For GeSnO4 (P2/c), the aim is a minimum direct gap of 2.99 eV, within 0.03 eV, and the quantity to be varied is the biaxial strain in the (001) plane. The calculations were carried out at the HSE06@PBE level in GPAW. Structural relaxation had been carried out in advance with PBE. Calculations are, however, available only at -2, -1, 0, +1 and +2 %, so the answer must be drawn from these settings alone.

Starting at 0 %, one obtains 2.88 eV.

This is too low, and a single run does not show in which direction to proceed, so a second run is made at -1 %. It gives 2.99 eV.

With the target met to within the tolerance, nothing further is required.